Finding the share of Pt replaced by Al that gives ThPt3 (P6_3/mmc) a target density

We search for the share of Pt replaced by Al at which the density of ThPt3 (P6_3/mmc) reaches 10.12 g/cm³ within 0.60 g/cm³, computing each run with r2SCAN in the unnamed plane-wave code. Runs are possible only at 0, 33.3, 66.7, 83.3 and 100 %, and the search therefore stays within this set.

The first run, at 83.3 %, gives 7.88 g/cm³. The result falls short of the target. We test 100 % to learn which way the value moves and get 6.12 g/cm³.

Drawing a straight line through the last two results, we expect the target at about 62 %. The run at 66.7 %, the nearest setting, yields 9.89 g/cm³. This lies within the tolerance, and the search ends after three runs.